# Dependence of the volume per atom of WMo3Se8 (P-6m2) on strain along [1-100] under uniaxial stress

The target is a volume per atom of 20.816 Å³ for WMo3Se8 (P-6m2), within 0.010 Å³. The corresponding strain along [1-100] under uniaxial stress is located by a sequence of PET-MAD-S 1.6+D3(BJ) calculations in UPET. Within the present scheme, calculations are possible exclusively at -1, -0.5, 0, +0.5 and +1 %.

Starting at 0 %, the calculation returns 20.749 Å³. The current value is too low. It is known that stretching a crystal usually gives it more volume. The search therefore moves to +0.5 %, which yields 20.822 Å³.

With this result inside the tolerance, the search ends. Interpolation between the runs places the setting for exactly 20.816 Å³ at about +0.459 %.